### Search for the strain along [001] under uniaxial stress that gives Ta2NbW2C5 (C2/m) the wanted volume per atom

At which strain along [001] under uniaxial stress does the volume per atom of Ta2NbW2C5 (C2/m) reach 10.92 Å³, within 0.01 Å³? This was determined with r2SCAN calculations in VASP. Only the settings -1.5, -0.75, 0, +0.75 and +1.5 % were accessible in the calculations.

At 0 %, the initial value is 10.89 Å³. The value obtained so far is too low. Since stretching a crystal usually gives it more volume, the next run uses +1.5 %, which gives 10.95 Å³. From a straight line through the two most recent results, the target should be met at roughly +0.75 %. At +0.75 %, the nearest available setting, the result is 10.92 Å³. That is close enough to 10.92 Å³, and the search concludes after three runs.